Finding the biaxial strain in the (0001) plane at which Si3N4 (P31c) reaches a given density

We want to find the biaxial strain in the (0001) plane that brings the density of Si3N4 (P31c) to 3.22 g/cm³, with a tolerance of 0.01 g/cm³, using SevenNet-0 calculations in SevenNet 0.13.0. The setting cannot be varied freely here, because results can be obtained at -2.25, -1.5, -0.75 and 0 % and at no other values.

At 0 %, the starting point, the result is 3.12 g/cm³. At this stage the value is too low. It is known that stretching a crystal usually lowers its density, and so the setting -1.5 % should bring the value closer to the target. The run gives 3.18 g/cm³.

If the last two results are joined by a straight line, the target falls at about -2.50 %. We calculate at -2.25 %, the available setting nearest to it, and get 3.21 g/cm³. The result is within the tolerance of the target, so we stop here, having made three runs.